A target elastic constant C44 among crystals of space group Fm-3m

The search covers 8 crystals of space group Fm-3m and seeks an elastic constant C44 of 74 GPa, within 3 GPa. Each step is one r2SCAN calculation in the unnamed code. Table: volume per atom for each candidate, from earlier calculations.

```json
[
  {"candidate": "CoPt7", "volume per atom (Å³)": 14.95},
  {"candidate": "Sr2TiGeO6", "volume per atom (Å³)": 11.43},
  {"candidate": "NiCu6Pt", "volume per atom (Å³)": 11.90},
  {"candidate": "LiRePb2O6", "volume per atom (Å³)": 12.42},
  {"candidate": "Cs2SnCl6", "volume per atom (Å³)": 32.00},
  {"candidate": "BaTi2PbO6", "volume per atom (Å³)": 12.47},
  {"candidate": "Ni7Pd", "volume per atom (Å³)": 11.18},
  {"candidate": "Sr2MgBiO6", "volume per atom (Å³)": 13.60}
]
```

Earlier results for crystals of space group Fm-3m show that those with a larger volume per atom mostly have a lower elastic constant C44. This guides the choice.

The first candidate is Sr2MgBiO6. Its elastic constant C44 comes out as 46 GPa. Since the value is too low, the next candidate has a smaller volume per atom: Ni7Pd, with 11.18 Å³. Result: 129 GPa. The last two results give a linear estimate of about 12.78 Å³ for the volume per atom. Among the rest, BaTi2PbO6 (12.47 Å³) is nearest. It gives 122 GPa. After three runs, the search ends without a match. The results so far and the rule that guided the search put the wanted volume per atom between 12.47 Å³ and 13.60 Å³, but no untried candidate falls in that range. The closest result was that of Sr2MgBiO6, at 46 GPa.